**A crystal with a set effective hole mass among crystals that contain aluminium**

Goal: among 8 crystals that contain aluminium, one with an effective hole mass of 0.084 mₑ, within 0.010 mₑ. Candidates run one by one with r2SCAN+rVV10 in the unnamed code. All structures had been relaxed with r2SCAN before these calculations.

From earlier calculations, the candidates have the following band gaps.

| candidate | structure | band gap (eV) |
|---|---|---|
| AlGa4Sb5 | R3m | 0.53 |
| Al5As2P2N | R3m | 0.39 |
| Al2GeO4F2 | Pnma | 5.19 |
| AlGa4N5 | R3m | 2.47 |
| Al5Ga2InAs2P6 | P1 | 1.79 |
| Al3Ga2In3As2P6 | P1 | 1.46 |
| AlGa4P5 | R3m | 1.81 |
| AlGa4As5 | R3m | 1.11 |

Earlier results for crystals that contain aluminium show that those with a larger band gap mostly have a larger effective hole mass. This guides the choice.

Beginning with AlGa4As5, the result is 0.142 mₑ. The result is too high, so AlGa4Sb5 follows, its band gap smaller at 0.53 eV. Result 0.079 mₑ. This is the crystal sought, found after two runs.